The defect formation energy of gallium vacancies and the choice of a crystal

Here the search runs over 13 gallium vacancies. The aim is a defect formation energy of 7.3 eV, within 0.3 eV, and each candidate is calculated separately with r2SCAN in the unnamed plane-wave code.

Earlier calculations give the outward shift of the neighbours of every candidate. These values are collected in the following table.

| candidate | crystal structure | defect | mean outward shift of neighbours (Å) |
|---|---|---|---|
| AlGaO3 | R-3 | Ga vacancy, cell of 39 atoms | 0.14 |
| SrGa2NiPt | P4/nmm | Ga vacancy (4-fold site), cell of 29 atoms | 0.07 |
| Ga3InSb2As2 | Pmm2 | Ga vacancy (site 1 of 2), cell of 31 atoms | -0.25 |
| GaPt5P | P4/mmm | Ga vacancy, cell of 27 atoms | -0.02 |
| Ga3In2P3S3 | Pmm2 | Ga vacancy (next to 3 P and 1 S), cell of 32 atoms | -0.40 |
| Al3Ga5N8 | P3m1 | Ga vacancy (site 5 of 5), cell of 47 atoms | 0.19 |
| GaInTe2 | P4/mmm | Ga vacancy, cell of 31 atoms | 0.08 |
| TaGa2SbO8 | Cmmm | Ga vacancy, cell of 23 atoms | 0.11 |
| AlGa3In2N6 | P3m1 | Ga vacancy (site 1 of 3), cell of 35 atoms | 0.26 |
| GaInS3 | R3c | Ga vacancy, cell of 39 atoms | 0.12 |
| Ga2SeS2 | I4_1md | Ga vacancy, cell of 39 atoms | -0.41 |
| Ga3AsP2 | P3m1 | Ga vacancy (next to 4 P), cell of 23 atoms | -0.03 |
| Sc3GaN4 | P4/mmm | Ga vacancy, cell of 31 atoms | 0.18 |

In earlier results for gallium vacancies, the crystals whose outward shift of the neighbours is larger mostly have a defect formation energy that is higher. This trend guides the choice. Starting with the Ga vacancy in SrGa2NiPt, we find a defect formation energy of 1.6 eV. The value falls short, so we pick the Ga vacancy in AlGa3In2N6, whose outward shift of the neighbours is larger at 0.26 Å. It yields 7.5 eV. This crystal is therefore the one we were looking for.